In this example we ask at which pressure the band gap of AlB3N4 (Imm2) reaches 2.28 eV, within 0.02 eV. We answer the question with calculations using PBE+D3(BJ) in the unnamed plane-wave code. Only the settings 0, 1.5, 3 and 4.5 GPa are available for the calculations.

A first calculation is made at 3 GPa. The result is 2.17 eV. We are below the target, and from one result we cannot yet tell the direction. We therefore calculate at 4.5 GPa as well, with the result 2.07 eV. A straight line through the last two results reaches the target at about 1.4 GPa. The nearest available setting is 1.5 GPa, which gives 2.28 eV. The value agrees with the target of 2.28 eV within the tolerance, which concludes the search after three runs.